**A hunt through crystals of space group I-4m2 for a given band gap**

There are 11 crystals of space group I-4m2 to choose from. We want one with a band gap of 2.1 eV, give or take 0.1 eV. Each candidate is calculated in turn with HSE06 in VASP. For each candidate, the formation energy comes from earlier calculations. They are listed here.

```
candidate	formation energy (eV/atom)
KLiZnTe2	-0.99
KLiCdTe2	-0.98
TiSnO4	-2.42
Al4GaAs3P2	-0.62
TiGeO4	-2.45
In2AgAsSe2	-0.49
TiSiO4	-2.95
In2CuSbSe2	-0.42
Al2AgAsSe2	-0.71
Ti2SiGeO8	-2.64
KLiHgTe2	-0.86
```

The choice follows a trend seen in earlier results for crystals of space group I-4m2. In these crystals, the band gap mostly falls as the formation energy rises. A higher formation energy usually means a smaller band gap. We start with KLiHgTe2. The result is 1.3 eV. Too low. KLiZnTe2 has a lower formation energy, namely -0.99 eV/atom, so it comes next. It gives 2.4 eV. Too high. KLiCdTe2 has a higher formation energy, namely -0.98 eV/atom, so it comes next. It gives 2.2 eV. With 2.2 eV, KLiCdTe2 is close enough. The search ends here.